Which of the 11 crystals that contain lanthanum has an effective electron mass of 0.29 mₑ, to within 0.02 mₑ? The effective electron mass is calculated for one candidate at a time with PBE in SIESTA. The crystal structures were relaxed beforehand with PBEsol.

For reference, the table below lists the band gap of every candidate, taken from earlier calculations.

| candidate | band gap (eV) |
|---|---|
| LaScAlBiO6 (R3) | 2.93 |
| Ca2LaNbO6 (Fm-3m) | 2.97 |
| LaAlO3 (Imma) | 3.81 |
| LaYGa2O6 (R32) | 3.84 |
| LaNbPb2O6 (Fm-3m) | 1.66 |
| La2ScAlO6 (P4/mmm) | 2.95 |
| LaSc2InO6 (R32) | 2.31 |
| RbLaSi2O6 (P4/mmm) | 2.39 |
| LaScZnO4 (I4mm) | 0.71 |
| LaMg2TaN4 (I-4m2) | 0.37 |
| La2YScO6 (P3m1) | 3.58 |

In earlier results for crystals that contain lanthanum, crystals whose band gap is larger mostly have an effective electron mass that is larger as well. This trend steers the search.

First, LaScAlBiO6 is calculated, giving 0.49 mₑ. As the value exceeds the target, a crystal with a smaller band gap is chosen next. This is LaSc2InO6, at 2.31 eV, and the result is 0.48 mₑ. The result lies above the target. We therefore move to a smaller band gap and try LaNbPb2O6 (1.66 eV), which gives 0.29 mₑ. As this falls within the tolerance, the search ends with this crystal after three runs.